The goal is a formation energy of -1.07 eV/atom, within 0.10 eV/atom. The candidates are 16 crystals that contain bismuth. We calculate them one after the other with PBE, using the unnamed plane-wave code. The table below shows the volume per atom for each candidate. These values come from earlier calculations.

| candidate | structure | volume per atom (Å³) |
|---|---|---|
| LiNb2BiO6 | P4/mmm | 13.07 |
| Ca4NbBiS8 | C2/m | 25.55 |
| PdPtSnBi | P-6m2 | 22.12 |
| Ba6GaBiO2 | P4/mmm | 32.78 |
| Li6BiSb | P-6m2 | 20.45 |
| NaScBi2Sb2 | Pm | 28.24 |
| AlGaBi2 | Cm | 33.43 |
| La2BiClF2 | P4mm | 23.23 |
| TiAl2BiO6 | R32 | 10.38 |
| NaBiTe2 | R-3m | 33.66 |
| ScAl2BiO6 | R32 | 10.44 |
| LaMgBiSb | P4/nmm | 29.28 |
| GaBi | P4/nmm | 27.57 |
| LaMnBiAs | I4/mmm | 24.67 |
| InBiO2 | P4mm | 19.28 |
| LiTi2BiO6 | P4/mmm | 11.74 |

This rule holds for crystals that contain bismuth in earlier results: if the volume per atom is larger, the formation energy is mostly higher too. It guides the search.

The first candidate is LaMnBiAs. The calculation gives -0.63 eV/atom. The result is too high, so we go to a smaller volume per atom. The next candidate is Li6BiSb (volume per atom 20.45 Å³). We get -0.59 eV/atom. The rule of thumb fails for Li6BiSb. Its result moved away from the target. So the volume per atom alone does not decide it. We go on. To bring the value down, InBiO2 is calculated (volume per atom 19.28 Å³, smaller): -1.03 eV/atom. This matches the target of -1.07 eV/atom. The search ends here.